The question here is at which pressure the mean nearest-neighbour distance of BaSe (rock salt) reaches 3.309 Å, within 0.003 Å. We answer it with calculations using PET-OMat-S in UPET 0.3.1. Calculations are available only at the following settings: 0, 0.5, 1 and 1.5 GPa.

Starting at 0 GPa, we obtain 3.344 Å. Given that the value is too high and that pressure usually brings the atoms closer together, the appropriate next setting is 0.5 GPa. It yields 3.328 Å. A straight line through the last two runs reaches the target at about 1.09 GPa. The nearest setting available is 1 GPa, which gives 3.314 Å. The last step went the right way but not far enough, so the next run is at 1.5 GPa, further on. It gives 3.300 Å. For the settings available, 3.309 Å cannot be hit. It lies between the results of the neighbouring settings 1 GPa and 1.5 GPa, and neither is within the tolerance. The nearest result is 3.314 Å, from 1 GPa. Drawing a straight line between the two gives about 1.18 GPa for the target.